## Selecting from crystals of space group P3m1 by mean nearest-neighbour distance

Which of 11 crystals of space group P3m1 has a mean nearest-neighbour distance of 1.622 Å within 0.030 Å? Mean nearest-neighbour distance is calculated one candidate at a time with PBE+D3(BJ) in VASP.

Each candidate with its mean atomic mass, known beforehand:

| candidate | mean atomic mass (u) |
|---|---|
| Ti4TeSe3S4 | 57 |
| Nb2WMoS8 | 60 |
| AlGa2InS4 | 51 |
| Nb2TeSe3 | 92 |
| Zn2NCl | 45 |
| Ga2Au2SeS3 | 89 |
| Ge4TeSe3S4 | 65 |
| B8P3N5 | 16 |
| MgGeN2 | 31 |
| GaCuTeSe | 85 |
| MoSnSe2S2 | 73 |

Previous results for crystals of space group P3m1 mostly pair a higher mean atomic mass with a larger mean nearest-neighbour distance, and candidates are chosen accordingly.

The first candidate, Nb2TeSe3, gives 2.625 Å.

The result is too high, which points to a lower mean atomic mass. The next candidate is therefore B8P3N5, with a mean atomic mass of 16 u, and it gives 1.633 Å.

Close enough to 1.622 Å, so this is the crystal sought.